A sequence of runs with PBEsol in VASP is carried out to identify the biaxial strain in the (0001) plane at which the density of LiMo6Se8 (R-3) equals 6.971 g/cm³ within 0.020 g/cm³. The settings considered here are restricted to -4.5, -3, -1.5 and 0 %.

A first calculation at -4.5 % gives 7.207 g/cm³. It is known that stretching a crystal usually lowers its density. With the current value too high, the calculation was therefore repeated at -3 %, which yielded 7.097 g/cm³. From a straight line through the two most recent results, the target is expected at about -1.3 %. The run is made at -1.5 %, the nearest available setting, and gives 6.970 g/cm³. With this value, the target of 6.971 g/cm³ is met within the tolerance, so the search was ended after three runs.